Question: at what biaxial strain in the (11-20) plane does the band gap of LiHF2 (R-3m) reach 12.379 eV, within 0.020 eV? I answered this with G0W0@PBEsol calculations in VASP 6.6.1. The structures had been relaxed with PBEsol beforehand. Only 0, +1.5, +3 and +4.5 % can be run, and nothing in between.

At 0 % the result is 12.663 eV. Result of the first run is too high, and it was taken at the outermost setting. The search therefore continues on the only side left, with +1.5 %, giving 12.527 eV. A straight-line estimate through the last two runs gives about +3.1 %. Running the nearest setting, +3 %, yields 12.375 eV. That is within the tolerance of the target, so the search stops here after three runs.

All runs described above, in the order they were made:

```
strain (%)  band gap (eV)
0                  12.663
1.5                12.527
3                  12.375
```